Finding the thickness of a film with (100) faces that gives ThSO (P4/nmm) the wanted band gap

At which thickness of a film with (100) faces does the band gap of ThSO (P4/nmm) reach 2.9 eV, within 0.1 eV? I ran HSE06 calculations in VASP to find out. Structures: relaxed earlier with r2SCAN, then used as they were. Calculations were possible at 3.9, 5.9, 7.9 and 9.8 Å, and at no other settings.

Run 1 at 5.9 Å comes out at 3.5 eV. Above target. To see which way to go, the next run is at 9.8 Å, with 2.9 eV. This one is inside the tolerance, and the search ends with two runs.